On the choice of strain along [1-100] under uniaxial stress for a given volume per atom of BiSbTe3 (R3m)

At what strain along [1-100] under uniaxial stress does BiSbTe3 (R3m) attain a volume per atom of 32.61 Å³, to within 0.01 Å³? Calculations with PBE+D3(BJ) in VASP 6.6.1 are used to answer this. Calculations are available only at the following settings: -0.75, 0, +0.75 and +1.5 %.

A first calculation is made at 0 % and returns 32.53 Å³.

So far the value is too low. It is known that stretching a crystal usually gives it more volume. The search therefore moves to +0.75 %, and the result is 32.61 Å³. This agrees with the target of 32.61 Å³ within the tolerance, and the search ends after two runs.